A phonon-limited resistivity at 300 K of 12.22 μΩ cm, within 0.10 μΩ cm, was sought for Ti2InC (P6_3/mmc) by varying the biaxial strain in the (0001) plane. All runs were performed with PBEsol in the unnamed code. Calculations can be performed only at the following settings: -1, 0, +1 and +2 %.

A first run was made at 0 % and gave 11.66 μΩ cm. As the value was too low and the direction of change was not yet known, a second run was made at +2 %. It gave 12.54 μΩ cm.

According to a straight line through the two latest results, the target lies at about +1.3 %. At +1 %, the nearest possible setting, 12.03 μΩ cm was obtained. No setting was found to meet the target. Results for +1 % and +2 %, which are adjacent among the available settings, enclose 12.22 μΩ cm, yet both lie outside the tolerance. Linear interpolation places the target near +1.4 %. The closest result, 12.03 μΩ cm, was obtained for +1 %.